## BaZrN2 (P4/nmm): mean nearest-neighbour distance against strain along [001] under uniaxial stress

Task: find the strain along [001] under uniaxial stress at which the mean nearest-neighbour distance of BaZrN2 (P4/nmm) reaches 2.2070 Å, within 0.0020 Å. Calculations with PBEsol in GPAW. Runs are available only at -1.5, 0, +1.5 and +3 %.

At +3 %: 2.2551 Å. Value so far is too high. Since stretching a crystal usually moves its atoms apart, the next setting is +1.5 %, which gives 2.2385 Å. Estimate by straight line: -1.3 %. Next run at -1.5 %: 2.2069 Å. This is within the tolerance around the target of 2.2070 Å, so the search ends here after three runs.